## Locating the biaxial strain in the (111) plane at which K2NaAlF6 (Fm-3m) reaches the wanted volume per atom

At which biaxial strain in the (111) plane does the volume per atom of K2NaAlF6 (Fm-3m) come to 14.61 Å³, within 0.04 Å³? We answer this with PBE runs in CP2K. The only settings we can calculate are -2, -1, 0, +1 and +2 %.

The run at 0 % gives 14.22 Å³.

So far the value is too low, and stretching a crystal usually gives it more volume. This points to +2 % as the next setting. It gives 14.61 Å³.

This meets the target of 14.61 Å³, so no further runs are needed.